In this exercise, the biaxial strain in its plane is varied until the minimum direct gap of WMoS4 (single layer) equals 1.257 eV within 0.030 eV. The values are calculated with PBEsol using VASP. Runs may be carried out at 0, +1.5, +3 and +6 %, and at no other settings.

At +3 %, the initial run gives 1.510 eV. Because the value is too high and its dependence on the setting is not yet known, a second run follows at 0 %. It gives 1.819 eV. From a linear estimate based on the last two runs, the target should be reached at about +5.5 %. The run at +6 %, the nearest possible setting, gives 1.254 eV. This lies within the tolerance of the target, and the search ends here after three runs.